**The density of ZrCuPb (P6_3/mmc) as a function of biaxial strain in the (0001) plane**

We seek the biaxial strain in the (0001) plane that brings the density of ZrCuPb (P6_3/mmc) to 9.83 g/cm³. The tolerance is 0.02 g/cm³. Calculations use PBE in VASP 6.6.1. Calculations are available only at -1.2, 0, +1.2 and +2.4 %.

The search begins at 0 %, with a result of 10.08 g/cm³. So far the value is too high. The next setting is +2.4 %, chosen because stretching a crystal usually lowers its density. It gives 9.82 g/cm³. It matches the target of 9.83 g/cm³ within the tolerance. No further runs are needed. An interpolation between the runs places exactly 9.83 g/cm³ at about +2.31 %.